### Crystals of space group P6_3/mcm screened for a target volume per atom

Which of 10 crystals of space group P6_3/mcm has a volume per atom of 18.943 Å³, within 0.300 Å³? To answer this, the volume per atom was calculated for one candidate at a time with PET-MAD-S 1.6 in UPET 0.3.1.

Each candidate's mean atomic mass, known before the search, is shown below.

| candidate | mean atomic mass (u) |
|---|---|
| Zr5ZnPb3 | 127 |
| Zr5Si3 | 68 |
| Na2CO3 | 18 |
| Y5Si3H | 59 |
| Hf5Ga3 | 138 |
| Ti5Si3 | 40 |
| Zr5As4 | 84 |
| Hf5Si3 | 122 |
| Zr5CuPb3 | 127 |
| K2CO3 | 23 |

Earlier results for crystals of space group P6_3/mcm show that those with a higher mean atomic mass mostly have a larger volume per atom. This trend guided the choice of candidates. First in line is Zr5CuPb3, yielding 21.934 Å³. The value lies above the target. The search therefore moves to Zr5As4, whose mean atomic mass of 84 u is lower, and obtains 18.978 Å³. This crystal is therefore the one sought, and the search ends here.